Selection by maximum zone-centre phonon frequency without LO shift within a set of crystals of space group Pm-3m

The goal is to find, among 11 crystals of space group Pm-3m, a crystal with a maximum zone-centre phonon frequency without LO shift of 294.33 cm⁻¹. A deviation of 10.00 cm⁻¹ is accepted. The maximum zone-centre phonon frequency without LO shift of each candidate is computed separately with PET-MAD-S 1.6 in UPET.

For each candidate, the mean nearest-neighbour distance is already available from earlier calculations. These values are collected in the following table.

| candidate | mean nearest-neighbour distance (Å) |
|---|---|
| MgHf3N4 | 2.24 |
| ScAl3N4 | 2.09 |
| Ba3CdF8 | 2.49 |
| Ca3NF3 | 2.40 |
| Y3ScP4 | 2.80 |
| Sc3TiN4 | 2.21 |
| ScZn3B | 2.26 |
| Zn3CdF8 | 2.19 |
| Cd3HgO4 | 2.37 |
| Sc3AlC | 2.44 |
| Ca3SnO | 2.61 |

Earlier results indicate a rule for crystals of space group Pm-3m. Those with a larger mean nearest-neighbour distance mostly show a lower maximum zone-centre phonon frequency without LO shift. The search relies on this rule. We start with ScZn3B. The calculation gives 507.14 cm⁻¹. The result exceeds the target. So we choose Ca3SnO, whose mean nearest-neighbour distance is larger at 2.61 Å. Its result is 291.61 cm⁻¹. This crystal fulfils the target of 294.33 cm⁻¹. The search is complete.